The question is at which pressure the mean nearest-neighbour distance of Si3Ge2Sn3 (R3m) reaches 2.505 Å, within 0.001 Å. Calculations with MACE-MPA-0 in MACE answer it. Runs can be carried out at 0, 0.5, 1, 1.5 and 2 GPa and at no other settings.

At 1 GPa, the first run gives 2.511 Å. The last value was too high. It is known that pressure usually brings the atoms closer together. We therefore try 2 GPa. With this setting the result is 2.499 Å. A straight line through the last two runs reaches the target at about 1.50 GPa. The nearest available setting is 1.5 GPa. It gives 2.505 Å. The result falls inside the tolerance. The search is complete.